## Screening crystals that contain vanadium by density

We are looking for a crystal among 11 crystals that contain vanadium whose density is 2.74 g/cm³, give or take 0.20 g/cm³. Each candidate is calculated separately with PBEsol in VASP 6.6.1.

We already know the mean atomic mass of all candidates. Here it is:

```
candidate          mean atomic mass (u)
Li2VFeS4 (C2/m)                   31.11
V2O5 (I4/mmm)                     25.98
Ti5VC4 (P-3m1)                    33.83
VAlMoGe3 (Cm)                     65.29
Li7VO6 (R3)                       13.97
V4AlC3 (P6_3/mmc)                 33.35
VFeC (P3m1)                       39.60
TaVSi2As2 (P4mm)                  72.98
VCrSi2 (P2_1)                     39.78
HfV3CN3 (P4mm)                    48.17
VW3MoC4N (Cm)                     76.05
```

For crystals that contain vanadium, earlier results suggest that the mean atomic mass and the density rise together: a higher mean atomic mass mostly means a higher density. The choice of candidate follows this rule.

The search begins with Li2VFeS4. Its density is 3.63 g/cm³.

That is too high, so we move to a crystal with a lower mean atomic mass: V2O5, at 25.98 u. It gives 2.84 g/cm³.

V2O5, with 2.84 g/cm³, meets the target of 2.74 g/cm³. That took two runs.